Which of 11 crystals that contain indium had a Fermi velocity of 4.80 ×10⁵ m/s, within 0.30 ×10⁵ m/s? The Fermi velocity was calculated for one candidate at a time with SCAN in VASP. The structures used here had first been relaxed with r2SCAN.

The known mean atomic mass of the candidates is shown in the following table.

```
candidate	mean atomic mass (u)
Ca3In (Fm-3m)	58.76
LiInAg2 (Heusler)	84.38
InBSb2 (R3m)	92.29
InAg (R-3m)	111.34
InAs (NiAs type)	94.87
GaInSb2 (P4/mmm)	107.02
In2TeS (R-3m)	97.32
InFeCo2 (Heusler)	72.13
InS (zinc blende)	73.44
In3Cu (Cu3Au type)	102.00
InS (rock salt)	73.44
```

The choice of candidates drew on a pattern seen earlier in crystals that contain indium: where the mean atomic mass was higher, the Fermi velocity was mostly higher as well.

InFeCo2 was calculated first. Its Fermi velocity came to 3.43 ×10⁵ m/s.

Too low, and the search moved to a higher mean atomic mass, choosing InS (zinc blende) (73.44 u), which gave 4.75 ×10⁵ m/s.

This was the crystal in question, since its value lay within the tolerance of the target.